At which shear strain between [0001] and [11-20] does the mean nearest-neighbour distance of HfWN2 (P-6m2) reach 2.178 Å, within 0.002 Å? This is answered with PBE calculations in the unnamed code. Possible runs are restricted to the settings 0, +2.25, +4.5 and +6.75 %.

Run 1 is at 0 %. It gives 2.209 Å.

Next run: +4.5 %, which gives 2.177 Å. It was chosen because the first run used a setting at one end of the range and gave too high a value, so all remaining candidates lie on one side.

Since this lies within the tolerance, the setting is accepted and the search ends.